# Pressure needed to reach a target mean nearest-neighbour distance in WAsI (P-6m2)

The task is to find the pressure at which WAsI (P-6m2) has a mean nearest-neighbour distance of 2.655 Å, to within 0.002 Å. The calculations use LDA in SIESTA 5.4.2. For this question, results exist at 0, 1, 2 and 4 GPa only.

At 4 GPa, the starting point, the result is 2.652 Å. The value so far is too low. Since pressure usually brings the atoms closer together, the next setting to try is 1 GPa, which gives 2.664 Å.

Since the target falls between the values at 1 GPa and 4 GPa, we try 2 GPa, which lies between them, and obtain 2.660 Å. The search ends without a match. Settings 2 GPa and 4 GPa sit next to each other and their results enclose 2.655 Å, yet both fall outside the tolerance. The best available choice is 4 GPa, giving 2.652 Å, and a straight line between the two results would reach the target near 3.3 GPa.